The question is what pressure brings the lattice parameter c of AlIn3Sb2N2 (Cmm2) to 6.144 Å, give or take 0.008 Å. It is settled by rev-vdW-DF2 calculations in CP2K. Runs are possible only at 0, 1, 2 and 3 GPa.

Starting at 0 GPa, the value comes out at 6.202 Å. The value so far is too high. Since pressure usually shortens the lattice parameters, the next setting is 1 GPa, on the side this points to. It gives 6.161 Å. Closer, but not there yet. Going on to 3 GPa gives 6.084 Å. With the target between the results at 1 GPa and 3 GPa, the run at 2 GPa comes next and gives 6.122 Å. The results for 1 GPa and 2 GPa lie on either side of 6.144 Å. These are adjacent settings, so there is nothing left to try, and neither is within the tolerance. Of the two, 1 GPa comes closer with 6.161 Å. Interpolating linearly gives about 1.4 GPa for the target.

Summary of every run, earliest first.

```
pressure (GPa)  c (Å)
0               6.202
1               6.161
3               6.084
2               6.122
```